**Screening crystals of space group P2_1/c that contain oxygen by maximum atomic spin moment**

We search among 9 crystals of space group P2_1/c that contain oxygen for one with a maximum atomic spin moment of 1.590 μB within 0.080 μB, computing one candidate after the other with PBE in the unnamed code. Earlier calculations supply the volume per atom for all candidates. We list them in the table below.

```
candidate,volume per atom (Å³)
La2CoRuO6,12.6
TiTaO4,11.5
La2NiSnO6,13.3
TiRuO4,9.8
TiVO4,10.3
LiLa2RuO6,12.6
Gd2LuScO6,13.4
Ba2CoH6O6,11.0
Y2TiNiO6,11.4
```

Earlier results for crystals of space group P2_1/c that contain oxygen show that those with a larger volume per atom mostly have a larger maximum atomic spin moment. We use this to guide the choice.

The first candidate is TiRuO4, and its maximum atomic spin moment comes out as 0.369 μB. Too low, so we turn to a larger volume per atom and pick TiVO4 (10.3 Å³). The result is 0.750 μB. A straight line through the last two results places the target at a volume per atom of about 11.4 Å³. Among the remaining candidates, Y2TiNiO6 comes nearest, with 11.4 Å³, and gives 1.527 μB. Y2TiNiO6 yields 1.527 μB and meets the target. The search takes three runs.